The minimum direct gap of crystals of three elements and a search for a target value

Our candidates are 10 crystals of three elements. The goal is a minimum direct gap of 0.94 eV, within 0.04 eV. Each calculation uses revTPSS in VASP and covers one crystal. Before these calculations, the structures had been relaxed with rev-vdW-DF2.

We do not need to calculate the mean atomic mass. It is known for all candidates:

| candidate | structure | mean atomic mass (u) |
|---|---|---|
| MoTeSe | Pm | 100.84 |
| Mg3GeO4 | Cm | 26.19 |
| Sn2SeS | Pmc2_1 | 87.11 |
| WMo3Te8 | Imm2 | 124.37 |
| W4Te7Se | P3m1 | 142.29 |
| MoTeSe | P-3m1 | 100.84 |
| MgSn2O3 | P4/nmm | 51.62 |
| GeSn3O4 | P2_1 | 61.59 |
| MgSn3O4 | P4mm | 55.55 |
| AlB3As4 | Pmm2 | 44.89 |

We can lean on earlier results for crystals of three elements. In those, crystals with a higher mean atomic mass mostly had a smaller minimum direct gap. The choice follows this trend.

First up is W4Te7Se, with a minimum direct gap of 0.64 eV. We are below the target. So we look for a lower mean atomic mass. WMo3Te8, at 124.37 u, gives 0.94 eV. This is the crystal we were looking for.